# Tuning the density of Cu6SeS5 (P3m1) through the pressure

For Cu6SeS5 (P3m1), we look for the pressure that brings the density to 5.02 g/cm³, allowing a deviation of 0.01 g/cm³, and we do so by running PBE calculations in VASP 6.6.1. In answering this, we are restricted to the settings at which a run can be made, namely 0, 1.5, 3 and 4.5 GPa.

At 0 GPa, the first calculation gives a value of 4.84 g/cm³. To correct a value that is too low, we use the fact that pressure raises the density. It points to 3 GPa as the next setting, for which we find 5.02 g/cm³. The result therefore lies close enough to the target of 5.02 g/cm³, and we stop after two runs.